The question considered here is which of 14 crystals of space group Imm2 that contain tin reaches a shear modulus of 21.63 GPa to within 2.00 GPa. Calculations in UPET with PET-OMAD-S address it, candidate by candidate.

The mean nearest-neighbour distance of each candidate is known from earlier calculations and is listed in the following table.

| candidate | mean nearest-neighbour distance (Å) |
|---|---|
| SiGe2Sn3 | 2.580 |
| SiGe3Sn2 | 2.519 |
| Si3Ge2Sn | 2.429 |
| Si4Ge3Sn3 | 2.481 |
| Si4Ge5Sn | 2.416 |
| Si3Sn7 | 2.760 |
| Si3Ge3Sn4 | 2.530 |
| Si2GeSn3 | 2.562 |
| Sn2Pb6Se7S | 2.950 |
| Si4SnC5 | 1.907 |
| Si5Sn | 2.384 |
| Si4Ge2SnC3 | 2.041 |
| SiSn8C | 2.600 |
| TiSnAs2Te2 | 2.788 |

In selecting candidates, use is made of the observation, based on earlier results for crystals of space group Imm2 that contain tin, that a larger mean nearest-neighbour distance is mostly associated with a lower shear modulus. The search begins with Si3Ge2Sn, for which the calculation gives 36.09 GPa. Since the result exceeds the target, the next candidate is chosen with a larger mean nearest-neighbour distance. This is Si2GeSn3, with a mean nearest-neighbour distance of 2.562 Å, and its calculation yields 25.26 GPa. Drawing a straight line through the two most recent results, the target corresponds to a mean nearest-neighbour distance of roughly 2.607 Å. Among the candidates left, SiSn8C, with 2.600 Å, lies closest, and its calculation gives 16.64 GPa. Since the result falls short of the target, the next candidate is chosen with a smaller mean nearest-neighbour distance. This is SiGe2Sn3, with a mean nearest-neighbour distance of 2.580 Å, and its calculation yields 21.51 GPa. The deviation from the target lies within the tolerance. This crystal is accordingly the one sought, found after four runs.